Question: at what biaxial strain in the (0001) plane does the mean nearest-neighbour distance of SnSb2Te2Se2 (R-3m) reach 2.929 Å, within 0.001 Å? I answered this with LDA calculations in CP2K. The setting can only take the values -1.6, -0.8, 0, +0.8 and +1.6 %.

The initial calculation at 0 % gives 2.942 Å. Current result: too high. Stretching a crystal usually moves its atoms apart, so the correction points one way, and -1.6 % is the next run. It gives 2.929 Å. That is within the tolerance of the target, so the search stops here after two runs.